The pressure at which LaFe2BiO6 (R32) reaches a given mean nearest-neighbour distance

We seek the pressure at which LaFe2BiO6 (R32) has a mean nearest-neighbour distance of 2.0216 Å, to within 0.0010 Å, and determine it with PBEsol calculations in VASP 6.6.1. Only a discrete set of settings can be examined here, namely 0, 2.5, 5 and 7.5 GPa.

Starting at 0 GPa, we find 2.0314 Å.

It helps here to recall that pressure usually brings the atoms closer together. The value obtained so far is too high, so the next run uses 2.5 GPa, on the side this indicates, and yields 2.0219 Å.

That is within the tolerance, and the search stops here.